### Exercise: screening sheets that contain tin by effective electron mass

We look for a crystal with an effective electron mass of 0.338 mₑ, give or take 0.020 mₑ, among 11 sheets that contain tin. The calculations use rev-vdW-DF2 in VASP and are done for one candidate at a time. For each candidate, the band gap is available from earlier calculations, as listed here.

| candidate | form | band gap (eV) |
|---|---|---|
| MgSnP2S6 | 2 layers | 1.77 |
| Sn4Te2SeS | single layer | 0.61 |
| HfSnO3 | 2 layers | 2.60 |
| Ge3SnSe4 | 2 layers | 0.90 |
| HgSnSe2 | single layer | 0.36 |
| ZnSnSeS | 3 layers | 0.99 |
| SnSeS | single layer | 0.86 |
| SnPbO2 | single layer | 2.42 |
| Hf2SnS6 | 2 layers | 0.92 |
| SnO2 | single layer | 2.58 |
| ZnSnS2 | single layer | 1.70 |

For sheets that contain tin, earlier results suggest that the effective electron mass tends to be larger when the band gap is larger. We let this guide the search. We start with Sn4Te2SeS. The calculation gives 0.186 mₑ. The result is below the target. The next candidate should have a larger band gap, so we take ZnSnSeS (0.99 eV) and obtain 0.459 mₑ. From a straight line through the last two results we estimate a band gap of 0.82 eV. The nearest candidate left is SnSeS, with 0.86 eV, giving 0.347 mₑ. We have found the crystal we were looking for, which ends the search.